Target: a minimum direct gap of 2.464 eV for Ta2O5 (Cmmm), within 0.020 eV. Variable: strain along [001] under uniaxial stress. Method: PBE in VASP 6.6.1. The available settings are restricted to 0, +1.5, +3 and +4.5 %.

The search starts at +4.5 %, which gives 2.309 eV. The first run used the outermost setting and gave a value that is too low. Only settings on one side remain, so the next run uses +3 %. It gives 2.470 eV. With this result inside the tolerance of the target, the search is complete.